The task here is to find the strain along [1-100] under uniaxial stress that brings the volume per atom of In3NiCu (P3m1) to 18.90 Å³, with a tolerance of 0.01 Å³. The answer comes from calculations with PET-OMat-S using UPET. Calculations are available only at the following settings: -1.5, -1, -0.5 and 0 %.

A first run at −1 % yields 18.87 Å³. The value so far is too low. Since stretching a crystal usually gives it more volume, the next setting should lie on the side this indicates, so we try −0.5 %. It gives 18.90 Å³. The search therefore ends after two runs, since the result is within the tolerance.